Among 10 crystals of space group P4/nmm, I look for one with an effective hole mass of 1.053 mₑ, allowing 0.030 mₑ either way. Each candidate is calculated separately with PBEsol in VASP. For each candidate, the minimum direct gap is known from earlier calculations and is given here.

```
candidate  minimum direct gap (eV)
SrCdSbF                      0.699
SrCdAsF                      0.938
SrZnPF                       0.801
RbLiS                        2.934
SrClF                        5.728
NaMgAs                       1.010
BaCdPF                       1.047
CaLiSb                       0.751
SrCdBiF                      0.412
BaAgTeF                      1.569
```

For crystals of space group P4/nmm, earlier results suggest that the effective hole mass is mostly larger where the minimum direct gap is larger. I let this guide the search.

My first calculation is for SrClF, and it gives 1.436 mₑ. That is too high, so I turn to a crystal with a smaller minimum direct gap: BaAgTeF, whose minimum direct gap is 1.569 eV. It gives 0.447 mₑ. That is too low, so I turn to a crystal with a larger minimum direct gap: RbLiS, whose minimum direct gap is 2.934 eV. It gives 1.051 mₑ. This crystal meets the requirement, so no further candidates need to be checked.